Objective: find the strain along [11-20] under uniaxial stress at which the volume per atom of Re4As6S3 (R3m) reaches 18.658 Å³ within 0.020 Å³. Each run is a PBEsol calculation in GPAW. Runs are available only at the following settings: -2, -1, 0, +1 and +2 %.

Starting at 0 %, the result is 18.469 Å³. The current result is too low. It is known that stretching a crystal usually gives it more volume. Accordingly, +1 % is chosen next. Result: 18.565 Å³. Assuming a linear dependence between the last two runs gives +2.0 %. The closest setting available, +2 %, yields 18.661 Å³. The tolerance is met. No further runs are made.